At which biaxial strain in the (0001) plane does the volume per atom of ZrMoN2 (P-3m1) come to 11.032 Å³, to within 0.020 Å³? Calculations with PBEsol in the unnamed code are used to find out. Settings other than 0, +0.5, +1 and +1.5 % cannot be run.

The first run, at 0 %, gives 10.836 Å³. The current result is too low. Since stretching a crystal usually gives it more volume, the next run uses +1 %, on the side this indicates. It gives 10.994 Å³.

Continuing in the same direction, a run at +1.5 % gives 11.073 Å³. Of the available settings, +1 % and +1.5 % are neighbours whose results lie on either side of the target of 11.032 Å³, both outside the tolerance. +1 % gives the closest value, 10.994 Å³. The target would be reached at about +1.24 % on a straight line between the two results.